The task is to find out at which strain along [110] under uniaxial stress the uniaxial stress of NaLaHfSnO6 (I-4) equals -1.82 GPa, within 0.30 GPa, using calculations with PET-OMAD-S in UPET. For this question, the runs are limited to -1.6, -0.8, +0.8 and +1.6 %. Other settings cannot be computed here.

At +1.6 %, the first calculation gives 2.97 GPa. So far the value is too high. Here some physics helps: more stretching needs more tensile stress. Following that, we try -0.8 % and get -1.70 GPa. Good, that lies within the tolerance of the target value. The search ends here.